# Al6C3N2 (R-3m): the strain along [1-100] under uniaxial stress at which a target transverse strain is reached

It is to be determined at which strain along [1-100] under uniaxial stress a transverse strain of −0.253 % ± 0.020 % is obtained for Al6C3N2 (R-3m). r2SCAN calculations are run in VASP 6.6.1 for this. The runs are restricted to -1, -0.5, +0.5 and +1 %.

A starting run at −0.5 % yields 0.137 %. Because a crystal that is stretched in one direction usually shrinks across it, a value that is too high indicates on which side the next setting should lie. The setting +1 % was taken and yielded −0.247 %. The target of −0.253 % is reached within the tolerance. No further settings were tried.